Which of 8 films that contain tin has an ionisation energy of 4.705 eV, within 0.060 eV? We calculated the ionisation energy with rev-vdW-DF2 in CP2K, one candidate at a time. Before these calculations, the structures were relaxed with PBEsol. Earlier calculations provide the band gap for all candidates. The table lists them.

```json
[
  {"candidate": "ZnSnSbAs(11-20)", "crystal structure": "R3m", "film": "8.5 Å", "band gap (eV)": 0.2},
  {"candidate": "HfSnS4(110)", "crystal structure": "Imma", "film": "7.7 Å", "band gap (eV)": 0.9},
  {"candidate": "Ge4SnTe5(010)", "crystal structure": "Cm", "film": "8.4 Å", "band gap (eV)": 0.6},
  {"candidate": "GeSn(10-10)", "crystal structure": "P-3m1", "film": "3.7 Å, H-capped", "band gap (eV)": 0.4},
  {"candidate": "MgSnN2(11-20)", "crystal structure": "P3m1", "film": "3.4 Å", "band gap (eV)": 1.3},
  {"candidate": "SiGe3Sn2(11-20)", "crystal structure": "P3m1", "film": "6.3 Å, H-capped", "band gap (eV)": 1.2},
  {"candidate": "GeSnSb2Te3Se2(010)", "crystal structure": "Cm", "film": "11.8 Å", "band gap (eV)": 0.6},
  {"candidate": "GeSnTe2(010)", "crystal structure": "Cm", "film": "4.3 Å", "band gap (eV)": 0.5}
]
```

We guided the choice by a trend seen in earlier results for films that contain tin. Those with a larger band gap mostly show a higher ionisation energy. For HfSnS4(110), the first candidate, the ionisation energy is 6.373 eV. The result exceeds the target. ZnSnSbAs(11-20), with its smaller band gap of 0.2 eV, gives 4.737 eV. Its value matches 4.705 eV within the tolerance, so this crystal is the one we looked for.